Looking through crystals that contain lead for the right effective hole mass

In this example we search 9 crystals that contain lead for one with an effective hole mass of 0.226 mₑ, within 0.040 mₑ. Each candidate's effective hole mass is calculated in turn with SCAN in VASP 6.6.1. A separate method, PBE, was used to relax the crystal structures before these calculations were run.

Before we begin, it helps to look at the band gap of each candidate, known from earlier calculations.

\begin{tabular}{lrr}
\hline
candidate & structure & band gap (eV) \\
\hline
Pb5Te4S & I4/mmm & 0.62 \\
Zr2Pb3O7 & I4/mmm & 2.35 \\
PbClF & P4/nmm & 3.75 \\
Pb5Te4S & R3m & 0.58 \\
HfTiPb2O6 & P4mm & 2.82 \\
Hf2TiSnPb4O12 & Imm2 & 2.70 \\
CdPbTeS & R3m & 0.48 \\
PbBrF & P4/nmm & 2.92 \\
Cs2Pb2Br3Cl3 & Amm2 & 2.33 \\
\hline
\end{tabular}

In earlier results for crystals that contain lead, the band gap and the effective hole mass mostly rise together, with a larger band gap going with a larger effective hole mass. This tells us which candidate to pick.

The first candidate is Hf2TiSnPb4O12. Its effective hole mass comes out as 0.643 mₑ.

Too high. Following the rule of thumb, we move to a smaller band gap and try Cs2Pb2Br3Cl3 (2.33 eV), which gives 0.284 mₑ.

The result is above the target, so the next candidate should have a smaller band gap. We choose Pb5Te4S (I4/mmm), with 0.62 eV, and get 0.127 mₑ.

Here the search finishes, and it has not turned up the crystal we wanted. Based on our results and on the rule used to choose candidates, a band gap between 0.62 eV and 2.33 eV would be expected, but none of the candidates still untried has one. Of everything we computed, Cs2Pb2Br3Cl3's value of 0.284 mₑ was the closest.